This workflow searches for the biaxial strain in the (110) plane that brings the density of Ba2TiSnO6 (P4/mmm) to 6.63 g/cm³ (tolerance 0.01 g/cm³). Each run is a rigid-ion Morse calculation in LAMMPS 22 Jul 2025. The workflow supports runs at the following settings only: -3, -2, -1 and 0 %.

The first run, at -3 %, gives 6.91 g/cm³. Because stretching a crystal usually lowers its density and the current value is too high, the workflow selects -2 % as the next setting. It returns 6.82 g/cm³. The last two runs, joined by a straight line, point to about +0.1 %. Running at the nearest available setting, 0 %, gives 6.64 g/cm³. As this falls within the tolerance, the search is complete after three runs.